We search 15 crystals that contain antimony for a maximum zone-centre phonon frequency without LO shift of 205.00 cm⁻¹, allowing 9.00 cm⁻¹. One candidate at a time is calculated with PBE+D3(BJ) in SIESTA.

Before the search, the volume per atom of each candidate is known from previous calculations, as listed below.

```
candidate          volume per atom (Å³)
In4SbAsP2 (P-42m)                  29.1
Al2SbP (P-4m2)                     24.6
GaIn4Sb3P2 (R3m)                   30.2
AlIn2Sb3 (I-4m2)                   33.1
In2SbP (P-4m2)                     30.4
Ga4SbAsP2 (P-42m)                  23.4
Ba2LaSbO6 (C2/m)                   16.5
SbBr3 (C2/m)                       33.5
In2SbAs (P3m1)                     32.2
Ga2SbP (P-4m2)                     24.6
InSb (wurtzite)                    35.5
Mg2SbCl (R3m)                      24.9
GaInSbP (P3m1)                     27.6
BiSbI6 (R3)                        40.8
Ga2SbAs (P3m1)                     26.4
```

Among crystals that contain antimony, a larger volume per atom mostly goes with a lower maximum zone-centre phonon frequency without LO shift, as earlier results show. The search uses this to pick candidates.

Starting with AlIn2Sb3, the maximum zone-centre phonon frequency without LO shift comes out as 311.67 cm⁻¹. Above the target: the next choice is InSb, with a larger volume per atom of 35.5 Å³, giving 181.48 cm⁻¹. The linear estimate from the last two results places the target near a volume per atom of 35.1 Å³. The closest candidate left is SbBr3 (33.5 Å³), which yields 199.81 cm⁻¹. The match is within the tolerance, so the search over crystals is complete.